# NaNbSb2O6 (P4mm): the pressure required for a prescribed lattice parameter c

We sought the pressure at which the lattice parameter c of NaNbSb2O6 (P4mm) reaches 9.5825 Å, within 0.0100 Å, using PBE+D3(BJ) calculations in GPAW 26.7.0. Runs can be carried out only at 0, 1, 2 and 4 GPa, with no intermediate settings.

We began at 0 GPa, which yields 9.7257 Å. With the current value too high, the choice of the next setting follows from the fact that pressure usually shortens the lattice parameters. Accordingly, 2 GPa is calculated next and yields 9.5810 Å. Since this is within the tolerance, the search is complete after two runs.